### Screening crystals of space group I-4 for a target band gap

The task is to find a crystal with a band gap of 1.402 eV among 10 crystals of space group I-4. A result within 0.100 eV counts. We run PBEsol in SIESTA, one candidate at a time. The structures used here were not relaxed with the same method. They had been relaxed with PBE first.

The mean atomic mass needs no new calculation. Here are the known values for all candidates.

```
candidate   mean atomic mass (u)
SiGe4SnN8                     39
ZrSi5N8                       25
GaAuGeTe4                    121
ZrWS4                         67
HfSnTe4                      135
AlGa4As5                      68
ZrHfGe2O8                     45
AlGa4P5                       46
MnGaCu2Se4                    71
GeSn5N8                       56
```

We can use a trend seen in crystals of space group I-4. Those with a higher mean atomic mass mostly have a smaller band gap.

First up: GaAuGeTe4. We get a band gap of 0.202 eV. To bring the value up, the next candidate has a lower mean atomic mass: MnGaCu2Se4 (71 u). The result is 0.000 eV. The value for MnGaCu2Se4 went the wrong way. A rule of thumb is only a tendency. Clearly the mean atomic mass is not the whole story. We keep searching. With the result below the target, the search moved to SiGe4SnN8, whose mean atomic mass is lower at 39 u, and obtained 1.383 eV. So this is the crystal that matches the target of 1.402 eV. The search ends.